### Which biaxial strain in the (001) plane brings CoNiSi2 (Pmn2_1) to the wanted volume per atom?

At which biaxial strain in the (001) plane does the volume per atom of CoNiSi2 (Pmn2_1) come to 11.85 Å³, within 0.02 Å³? We run PBEsol calculations in VASP 6.6.1 to find out. At present the workflow accepts just the settings -1, 0, +1 and +2 %.

We begin with a run at 0 %, which gives 11.59 Å³.

The current value is too low, and stretching a crystal usually gives it more volume. The next run therefore uses +1 % and returns 11.72 Å³.

A straight line through the last two runs reaches the target at about +2.0 %. The nearest available setting is +2 %, and it gives 11.84 Å³.

That meets the tolerance, and the search for 11.85 Å³ ends here.